**Finding the pressure that gives SiGe (P3m1) a target lattice parameter a**

We search for the pressure that sets the lattice parameter a of SiGe (P3m1) to 3.8689 Å within 0.0030 Å. Each run uses PET-MAD-S 1.6 in UPET 0.3.1. Calculations are available only at 0, 1, 2, 3 and 4 GPa.

We start at 0 GPa. This gives 3.9167 Å. The current result is too high. It is known that pressure usually shortens the lattice parameters. This points to 1 GPa, which yields 3.9000 Å. A straight line through the last two runs reaches the target near 2.9 GPa. The nearest available setting is 3 GPa. It gives 3.8697 Å. The target, 3.8689 Å, is thus met within the tolerance. In total the search took three runs.